**Finding the strain along [010] under uniaxial stress that gives Ta3NbC4 (C2/m) a chosen volume per atom**

At which strain along [010] under uniaxial stress does the volume per atom of Ta3NbC4 (C2/m) reach 11.322 Å³, within 0.006 Å³? Calculations with PET-OMat-S in UPET answer this. Calculations are available only at the following settings: -0.8, 0, +0.8 and +1.6 %.

At 0 %, the first calculation gives 11.278 Å³. The value so far is too low. Since stretching a crystal usually gives it more volume, the next setting should lie on the side this indicates, so we try +0.8 %. It gives 11.319 Å³. The result lies within the tolerance, so no further runs are needed.